**Setting biaxial strain in the (110) plane so that BaSnO3 (cubic perovskite) has the wanted maximum zone-centre phonon frequency without LO shift**

Question: at which biaxial strain in the (110) plane does the maximum zone-centre phonon frequency without LO shift of BaSnO3 (cubic perovskite) reach 705.7 cm⁻¹, within 4.0 cm⁻¹? Answered with rigid-ion Morse calculations in LAMMPS. The available settings are -2.4, -1.2, 0, +1.2 and +2.4 %, and no runs can be made at other values.

First run at 0 %: 666.0 cm⁻¹. Below target. To find the direction, a second run at −1.2 %: 703.3 cm⁻¹. That lies close enough to the target of 705.7 cm⁻¹, and the search stops here after two runs.